## Screening crystals of space group P3m1 by Fermi velocity

The question: which of 12 crystals of space group P3m1 has a Fermi velocity of 7.22 ×10⁵ m/s, within 0.20 ×10⁵ m/s? We calculate the Fermi velocity with revTPSS in VASP 6.6.1, one candidate at a time. Before these calculations, the crystal structures were relaxed with a different method, PBEsol. Here are the candidates with their known mean atomic mass:

| candidate | mean atomic mass (u) |
|---|---|
| FeCoPd | 74 |
| AlCoCu2 | 53 |
| CoNiPd2 | 83 |
| WMoSi | 103 |
| AlCoIr2 | 118 |
| CoNiPt | 104 |
| PdPtSnSb | 135 |
| Co2NiRh | 70 |
| CoAg | 83 |
| Ni2PI | 69 |
| WMoC | 97 |
| Ni2PF | 42 |

Earlier results give a guide for crystals of space group P3m1: when the mean atomic mass is higher, the Fermi velocity is mostly higher as well.

Starting with CoAg, we get 4.94 ×10⁵ m/s. Below the target, so we choose AlCoIr2, whose mean atomic mass of 118 u is higher, and obtain 2.74 ×10⁵ m/s. The rule of thumb fails for AlCoIr2, whose result moves away from the target. The mean atomic mass is not everything, so the search goes on. Since the result is below the target, we pick PdPtSnSb, with a higher mean atomic mass of 135 u. Result: 7.20 ×10⁵ m/s. That matches 7.22 ×10⁵ m/s within the tolerance, so this crystal is our answer.